**Using the biaxial strain in the (0001) plane to bring the density of W4Se7S (P3m1) to a wanted value**

Using VASP and PBE+D3(BJ), we search for the biaxial strain in the (0001) plane at which W4Se7S (P3m1) reaches a density of 8.97 g/cm³ within 0.04 g/cm³. Calculations are available only at the following settings: -2.4, -1.2, 0, +1.2 and +2.4 %.

Starting at 0 %, the calculation yields 9.35 g/cm³. The value so far is too high. Because stretching a crystal usually lowers its density, the next setting should lie on the side this indicates, so we try +2.4 %. It gives 8.99 g/cm³. With this result inside the tolerance, the search ends after two runs.